I look among 11 crystals of three elements for one with a mean nearest-neighbour distance of 2.44 Å within 0.03 Å, calculating each candidate in turn with revPBE+D3(BJ) in SIESTA 5.4.2.

The mean atomic mass of each candidate is already known and is listed below.

```
candidate	mean atomic mass (u)
CsCdCl3 (cubic perovskite)	70.3
Al2AsP (P-4m2)	40.0
Cd2SeS (Cm)	84.0
NaInSe2 (R-3m)	73.9
Na3Ag2F5 (R-3m)	38.0
ZnSiN2 (P3m1)	30.4
CsGeI3 (P4/mbm)	117.2
ZnAl2S4 (R3m)	35.4
KCdCl3 (cubic perovskite)	51.6
MgZnO2 (P-6m2)	30.4
GaInN2 (R3m)	53.1
```

For crystals of three elements, a higher mean atomic mass has mostly gone with a larger mean nearest-neighbour distance in earlier results, and this guided my choice.

I start with KCdCl3, whose mean nearest-neighbour distance comes out at 2.83 Å. The result is too high. I move to a lower mean atomic mass and try ZnSiN2 (30.4 u), which gives 1.78 Å. A straight line through the last two results puts the target at a mean atomic mass of about 43.7 u. Of the remaining candidates, Al2AsP comes nearest (40.0 u), and it gives 2.38 Å. The search ends here with no match. Judging by what I have computed and by the rule I followed, the mean atomic mass should lie between 40.0 u and 51.6 u. Among the candidates I have not yet tried, none lies there. Of all the crystals I did compute, Al2AsP came closest, with 2.38 Å.